## Finding a desired effective electron mass among crystals of space group Pm

Target: an effective electron mass of 1.386 mₑ, within 0.050 mₑ. Candidates: 10 crystals of space group Pm. Method: r2SCAN in VASP, one candidate per run. For each candidate, the minimum direct gap is known from earlier calculations. The values are as follows.

| candidate | minimum direct gap (eV) |
|---|---|
| ZrSnPb2O6 | 3.14 |
| Mg4ZnCdO6 | 3.17 |
| Sc3InO6 | 3.31 |
| ZrHfSi2O8 | 4.86 |
| Si2GeSnO8 | 3.15 |
| MgCd3S4 | 2.08 |
| Mg3Cd3Te4S2 | 1.28 |
| LaLuSc2O6 | 3.79 |
| HfSi7C8 | 2.21 |
| Pb4Te2SeS | 0.40 |

The choice follows a trend from earlier results for crystals of space group Pm: where the minimum direct gap is larger, the effective electron mass is mostly larger. A first calculation, for Sc3InO6, gives 0.525 mₑ. Since this is too low, a crystal with a larger minimum direct gap is taken next: ZrHfSi2O8, with a minimum direct gap of 4.86 eV, which gives 2.089 mₑ. By a straight line through the last two points, the target lies near a minimum direct gap of 4.16 eV. We take LaLuSc2O6, with 3.79 eV, and obtain 1.396 mₑ. The tolerance is met. The search is complete after three runs.